Which biaxial strain in the (001) plane gives Zn13Fe (C2/m) a density of 7.75 g/cm³? The tolerance is 0.01 g/cm³. Runs with PET-OMAD-S in UPET 0.3.1 settle this. Only the settings -0.8, 0, +0.8 and +1.6 % are available for runs.

The first run, at 0 %, gives 7.82 g/cm³. The result up to now is too high. The relevant fact is that stretching a crystal usually lowers its density. This points toward +0.8 %. At +0.8 % the value is 7.75 g/cm³. The tolerance is met. The search is complete after two runs.